This search covers 9 crystals that contain lanthanum and targets a density of states near the Fermi level of 0.282 states/eV per atom within 0.020 states/eV per atom. The density of states near the Fermi level is calculated for each candidate in turn, with PBEsol in SIESTA. The crystal structures were relaxed beforehand with PBE. We list the known mean atomic mass for each candidate here.

| candidate | structure | mean atomic mass (u) |
|---|---|---|
| LaSiGe | I-4m2 | 80 |
| LaMnO3 | cubic perovskite | 48 |
| LaRe2SiC | Cmcm | 110 |
| LaCu2Si2 | I4/mmm | 64 |
| La2CoNi | R3m | 99 |
| LaYFe2O6 | P4/mmm | 44 |
| LaC2 | I4/mmm | 54 |
| LaGeAs | I-4m2 | 95 |
| LaNi2SiSn | I4mm | 81 |

Since earlier results for crystals that contain lanthanum mostly pair a higher mean atomic mass with a higher density of states near the Fermi level, we choose candidates accordingly.

The first candidate is LaSiGe, with a density of states near the Fermi level of 0.416 states/eV per atom. To bring the value down, the search moves to a lower mean atomic mass and takes LaCu2Si2 (64 u), which gives 0.283 states/eV per atom. That matches the target of 0.282 states/eV per atom, so this is the crystal sought.